Which of 13 crystals that contain manganese has a mean nearest-neighbour distance of 2.6833 Å, within 0.0300 Å? We calculate the mean nearest-neighbour distance one candidate at a time with PBEsol in GPAW. We already know the mean atomic mass of all candidates, as the following table shows.

```
candidate	mean atomic mass (u)
MnCu2Sn (Cmcm)	75.2
MnCo (CsCl type)	56.9
MgMnSb2 (P4/nmm)	80.7
ZrMn2 (cubic Laves)	67.0
MnCrFe8Si2B4 (I4/m)	40.8
MnCdTe2 (Cm)	105.6
Mn4Al5Co (P4/mmm)	41.4
MnSnO3 (R3c)	44.3
MnZn2Au (P4/mmm)	95.7
MnGaFeCo (F-43m)	59.9
BaMnCu2 (P4/mmm)	79.8
VMnO3 (R3c)	30.8
MnSe (NiAs type)	67.0
```

The choice follows a trend from earlier results for crystals that contain manganese: where the mean atomic mass is higher, the mean nearest-neighbour distance is mostly larger.

The search begins with MnSnO3. Its mean nearest-neighbour distance is 2.0594 Å. To bring the value up, we take MnZn2Au, a crystal with a higher mean atomic mass of 95.7 u. The result is 2.6380 Å. A linear estimate from the last two results suggests a mean atomic mass of roughly 99.7 u. The closest remaining candidate is MnCdTe2, with 105.6 u, whose calculation yielded 2.6972 Å. This crystal meets the criterion, and the search closes.